From 15 crystals that contain gallium, a crystal is to be identified whose estimated Vickers hardness is 3.39 GPa, within 0.10 GPa. The estimated Vickers hardness is obtained one candidate at a time from PET-MAD-S 1.6 calculations in UPET 0.3.1.

For each candidate, the formation energy has already been calculated. The values are as follows.

| candidate | structure | formation energy (eV/atom) |
|---|---|---|
| AlGaInP3 | P3m1 | -0.506 |
| AlGaIn2Sb2As2 | P-4m2 | -0.313 |
| Ga3SbAsP | Imm2 | -0.354 |
| Al3Ga4InSb8 | R3m | -0.239 |
| GaIn2Sb2As | Pm | -0.260 |
| Al3Ga2InP6 | P31m | -0.593 |
| GaIn3Sb2P2 | Fmm2 | -0.256 |
| Ga7As3P4 | R3 | -0.481 |
| Ga6Sb3As2P | Pm | -0.308 |
| AlGa3PN3 | Cm | -0.599 |
| Al4Ga2Sb5As | Cm | -0.284 |
| GaIn2P3 | I-4m2 | -0.400 |
| Ga2In2SbP3 | Fmm2 | -0.330 |
| GaIn3Sb4 | Pmm2 | -0.228 |
| Ga4SbAsP2 | Cm | -0.378 |

The choice is guided by earlier results for crystals that contain gallium: where the formation energy is higher, the estimated Vickers hardness mostly takes a smaller value.

The first crystal calculated is Al3Ga4InSb8, with a result of 3.94 GPa.

Since the value is too high, a candidate with a higher formation energy is chosen, namely GaIn3Sb4 (-0.228 eV/atom). The calculation gives 3.41 GPa.

This crystal therefore satisfies the condition, and the search ends after two runs.